**Search for a specified electron affinity in films with (11-20) faces**

The aim is to find, among 9 films with (11-20) faces, one whose electron affinity equals 1.5 eV within 0.1 eV. Candidates are calculated one at a time with WC, using SIESTA 5.4.2. Structural relaxation had been carried out with PBEsol before the present calculations.

For each candidate, the band gap from earlier calculations is given below.

| candidate | crystal structure | film | band gap (eV) |
|---|---|---|---|
| La2SO2(11-20) | P-3m1 | 8.0 Å | 2.5 |
| Ga5SbAs4(11-20) | R3m | 6.1 Å | 0.2 |
| Li3AgPCl(11-20) | R3m | 14.2 Å | 1.5 |
| GaAs(11-20) | wurtzite | 8.0 Å | 1.5 |
| GaIn2SbAs2(11-20) | P3m1 | 8.6 Å | 1.0 |
| MgCdSeS(11-20) | R3m | 8.3 Å | 2.4 |
| SiGe2Sn(11-20) | R3m | 4.1 Å, H-capped | 2.0 |
| AlGaSbAs(11-20) | P3m1 | 4.2 Å | 1.6 |
| Ga3AlAs4(11-20) | P3m1 | 10.0 Å | 1.3 |

Earlier results for films with (11-20) faces link a larger band gap to a smaller electron affinity in most cases, and the candidates are chosen accordingly. GaIn2SbAs2(11-20) is calculated first and gives an electron affinity of 3.8 eV. Since the result exceeds the target, the next candidate has a larger band gap. This is MgCdSeS(11-20) (2.4 eV), which gives 3.8 eV. Being above the target, the result calls for a larger band gap. The next candidate, La2SO2(11-20) at 2.5 eV, gives 1.5 eV. This crystal meets the target, and no further candidates are examined.